## Selecting one of the crystals of space group I4/mmm that contain selenium by maximum zone-centre phonon frequency without LO shift

This section records a search among 9 crystals of space group I4/mmm that contain selenium for one with a maximum zone-centre phonon frequency without LO shift of 201.6 cm⁻¹, within 20.0 cm⁻¹. Each candidate was calculated in turn with PBEsol in the unnamed plane-wave code. The following table shows, for every candidate, the volume per atom known from earlier calculations.

```
candidate      volume per atom (Å³)
Ba2NiCu2Se2O2                  17.6
Ba2CoCu2Se2O2                  17.5
Ba2Fe2H2Se2O                   18.0
MgPb2Te2Se                     30.0
CdPb2Te2Se                     30.3
ZnPb2Te2Se                     29.6
HgPb2Te2Se                     30.5
HgSn2Te2Se                     28.3
Th2SeN2                        19.8
```

I relied on a trend seen in earlier results for crystals of space group I4/mmm that contain selenium: where the volume per atom is larger, the maximum zone-centre phonon frequency without LO shift mostly falls.

A first run for HgPb2Te2Se gives 161.3 cm⁻¹.

That is too low, so I turned next to a crystal with a smaller volume per atom: ZnPb2Te2Se, whose volume per atom is 29.6 Å³. It gives 205.2 cm⁻¹.

This crystal is the one I was looking for.